Tuning the uniaxial stress of Hf3Te2SeS3 (P31m) by strain along [11-20] under uniaxial stress

This memo reports a search for the strain along [11-20] under uniaxial stress at which Hf3Te2SeS3 (P31m) has a uniaxial stress of 0.9 GPa, to within 0.2 GPa. All runs use PBE+D3(BJ) in VASP. Only the following settings can be checked: -2, -1, +1 and +2 %.

At +2 %, the starting point, the result is 2.0 GPa. Current result: too high. It is known that more stretching needs more tensile stress. That points to −1 %, which gives −1.0 GPa. Drawing a straight line through the last two results puts the target near +0.9 %. At +1 %, the nearest setting available, the result is 1.0 GPa. Since this is within tolerance, the search ends after three runs.